Suppose we need the ionisation energy of Sb2SeSI2 (single layer) to be 6.316 eV, within 0.005 eV. We find the biaxial strain in its plane that achieves this by calculating with r2SCAN+D3(BJ) in VASP 6.6.1 at one setting after another. The structures themselves come from an earlier relaxation with PBE+D3(BJ), not from the method used for the properties. Runs were not possible at arbitrary settings. We could use -3, -1.5, 0, +1.5 and +3 % and no others.

Our first calculation is at 0 %. The result is 6.301 eV. The result lies below the target, but from a single run the right direction is unknown. A run at -3 % gives 6.243 eV.

The last step went the wrong way, so we try +3 %, on the other side. It gives 6.336 eV. From a linear estimate based on the last two runs, about +1.7 % should reach the target. The closest setting available is +1.5 %, giving 6.319 eV. This meets the target within the tolerance, and the search stops here. All together, four runs were made.

For reference, all of these runs are collected in the following table, in the order they were carried out.

| strain (%) | ionisation energy (eV) |
|---|---|
| 0 | 6.301 |
| -3 | 6.243 |
| 3 | 6.336 |
| 1.5 | 6.319 |